Which of the 13 films with (110) faces that contain oxygen has a band gap of 1.443 eV? A result within 0.200 eV is accepted, and the band gap is obtained for each candidate separately from PBE calculations in VASP 6.6.1.

The mean nearest-neighbour distance of each candidate is known from earlier calculations and is listed in the table below.

```
candidate	crystal structure	film	mean nearest-neighbour distance (Å)
Si2N2O(110)	Cmc2_1	4.7 Å	1.642
SrCO3(110)	Pnma	5.6 Å	1.515
LiCuO(110)	I4/mmm	18.1 Å	1.896
LaOF(110)	half-Heusler	4.1 Å	2.295
ZrSiO4(110)	I4_1/amd	9.4 Å	1.730
Zn3SO2(110)	Cmc2_1	15.5 Å	2.043
ScPO4(110)	I4_1/amd	7.1 Å	1.656
Li2InAgO2(110)	–	9 Å, Ag at the surface	2.039
ZnCdO2(110)	P4/mmm	11.5 Å	2.215
Lu2Si2O7(110)	C2/m	10.6 Å	1.737
ScAsO4(110)	I4_1/amd	7.2 Å	1.794
GdVO4(110)	I4_1/amd	7.7 Å	1.826
SnSiO4(110)	I4_1/amd	7.0 Å	1.742
```

Among films with (110) faces that contain oxygen, a larger mean nearest-neighbour distance has mostly been found to go with a smaller band gap. The choice of candidates is guided accordingly.

Si2N2O(110) is calculated first. The result is 3.297 eV. This is too high, so a crystal with a larger mean nearest-neighbour distance is taken next: GdVO4(110), whose mean nearest-neighbour distance is 1.826 Å. It gives 2.630 eV. From a linear estimate based on the last two results, the target should be met at a mean nearest-neighbour distance near 2.153 Å. The closest candidate left is ZnCdO2(110), with 2.215 Å, for which 0.000 eV is obtained. If the last two results are joined by a straight line, the target corresponds to a mean nearest-neighbour distance of roughly 2.002 Å. Among those not yet calculated, Li2InAgO2(110) (2.039 Å) is nearest, and the result is 0.000 eV. Since the result falls short of the target, the next candidate should have a smaller mean nearest-neighbour distance. LiCuO(110) is chosen (1.896 Å), and 1.549 eV is obtained. This crystal meets the target within the tolerance, and no further candidates are examined after five runs.